Search for the biaxial strain in the (0001) plane that brings the density of HfRe2 (P6_3/mmc) to 17.425 g/cm³, within 0.006 g/cm³, using SevenNet-l3i5 calculations in SevenNet. Possible settings for the runs: -0.75, 0, +0.75 and +1.5 % only.

Run 1, at −0.75 %, gives 17.543 g/cm³. +0.75 % next, because the value is too high and stretching a crystal usually lowers its density. Result: 17.459 g/cm³. Drawing a straight line through the last two points puts the target near +1.36 %. The closest setting on offer is +1.5 %. Result: 17.422 g/cm³. This is close enough to 17.425 g/cm³, so the search ends here, after three runs.

All runs described above are listed below in the order in which they were made.

| strain (%) | density (g/cm³) |
|---|---|
| −0.75 | 17.543 |
| 0.75 | 17.459 |
| 1.5 | 17.422 |